Problem: find the strain along [100] under uniaxial stress for which the calculated volume per atom of TiGeO4 (P2_1/c) lies within 0.01 Å³ of 9.80 Å³. Method: PBEsol, in Quantum ESPRESSO 7.5. Only the following settings are available for runs: -4.5, -3, -1.5 and 0 %.

Starting at 0 %, we find 9.91 Å³.
The value so far is too high. Since stretching a crystal usually gives it more volume, the next setting should be -1.5 %. The run at -1.5 % gives 9.86 Å³.
If the value changes linearly, the target lies at about -3.3 %. So we take -3 %, the nearest setting, and find 9.80 Å³.
We have reached the target of 9.80 Å³ within the tolerance, which ends the search.